**Finding the pressure that gave KBr (rock salt) a set lattice parameter a**

Goal: a lattice parameter a of 6.36 Å (within 0.02 Å) for KBr (rock salt), to be reached by adjusting the pressure. All runs used PET-OMat-S+D3(BJ) in UPET. We could run the calculations at 0, 1, 2 and 4 GPa, and at no other settings.

Started at 0 GPa. Result: 6.57 Å.
The value so far was too high. Since pressure usually shortens the lattice parameters, the next run used 2 GPa, on the side this pointed to, and gave 6.36 Å.
The result lay within the tolerance, so the search stopped there.